The share of Al replaced by Ge is sought at which the distance to the site's neighbours of Al7Co (P2/m) comes to 2.8406 Å, within 0.0010 Å. The distance to the site's neighbours is calculated with r2SCAN in VASP. Restriction: the setting is limited to 0, 3.57, 7.14 and 14.29 %.

First run, at 3.57 %: 2.8343 Å. Since the value is too low and one run cannot show the direction, the next run is at 7.14 %. It gives 2.8353 Å. Since the last step did not go far enough, the next run is further on, at 14.29 %. Result: 2.8413 Å. The target is 2.8406 Å, and this result is within the tolerance. Total: three runs.